Among 12 crystals with the zinc-blende structure, one with a mean nearest-neighbour distance of 2.63 Å, within 0.03 Å, is sought. The mean nearest-neighbour distance is obtained with PET-OMat-S in UPET, one candidate per run. The mean atomic mass is already known for every candidate and is listed below.

| candidate | mean atomic mass (u) |
|---|---|
| TiGe | 60 |
| CrSb | 87 |
| AgCl | 72 |
| ZnN | 40 |
| AgS | 70 |
| SnC | 65 |
| MoP | 63 |
| ZnO | 41 |
| BP | 21 |
| AgBr | 94 |
| InN | 64 |
| GeSn | 96 |

Earlier results for crystals with the zinc-blende structure show that those with a higher mean atomic mass mostly have a larger mean nearest-neighbour distance. This guides the choice of the next candidate.

1. The first candidate is SnC, with a mean nearest-neighbour distance of 2.20 Å.
2. Below target. Next is GeSn, chosen for its higher mean atomic mass (96 u), with the result 2.69 Å.
3. On a linear estimate, the target corresponds to a mean atomic mass of about 92 u. Among the candidates not yet tried, AgBr is closest with 94 u. Its result is 2.73 Å.
4. For AgBr, the result departs from the rule of thumb and moves away from the target. Factors besides mean atomic mass play a role here. The search proceeds. To bring the value down, AgCl is calculated next, with a lower mean atomic mass of 72 u. It yields 2.62 Å.

This crystal meets the target, which ends the search.